To find which of 14 crystals of space group R3m has a maximum zone-centre phonon frequency without LO shift within 30 cm⁻¹ of 131 cm⁻¹, I calculated the candidates in turn with PBEsol, using VASP.

Earlier calculations give the volume per atom for each candidate, as follows:

```
candidate,volume per atom (Å³)
MgGaInO4,11.679
Mg2PCl,24.804
CaZn3O4,13.058
AlInCdO4,12.278
GaHgSbS,27.037
Ge3SnTe4,27.677
GaTlAsP,24.837
HgCdSe2,28.631
MgZn3HgS5,21.056
Mg2SbCl,25.276
CdGeN2,13.503
SnPbTeSe,29.717
ZnAlPS,19.832
ZnSiN2,10.459
```

From what we already know about crystals of space group R3m, a lower maximum zone-centre phonon frequency without LO shift usually comes with a larger volume per atom. That guided the next pick.

The first candidate was Mg2SbCl. Its maximum zone-centre phonon frequency without LO shift is 278 cm⁻¹.

The result exceeded the target, and a candidate with a larger volume per atom was chosen, SnPbTeSe at 29.717 Å³. This gave 122 cm⁻¹.

So this one fits, and I did not need to look further.